## Search over pressure for a target change in volume per atom in Ta3VO10 (Pm)

Calculations with MACE-MPA-0+D3(BJ) in MACE 0.3.16 serve to locate the pressure at which Ta3VO10 (Pm) reaches a change in volume per atom of -1.0 %, within 0.1 %. The available settings were limited to 2, 4, 6 and 8 GPa.

At 8 GPa, the first run yields -3.9 %. Starting at the edge of the range produced a result that was too low. The search therefore continues on the one remaining side with 6 GPa, for which the calculation gives -3.0 %. According to a straight line through the two latest runs, the target should be met near 1.6 GPa. The nearest setting, 2 GPa, gives -1.0 %. This is within the tolerance, and the search ends after three runs.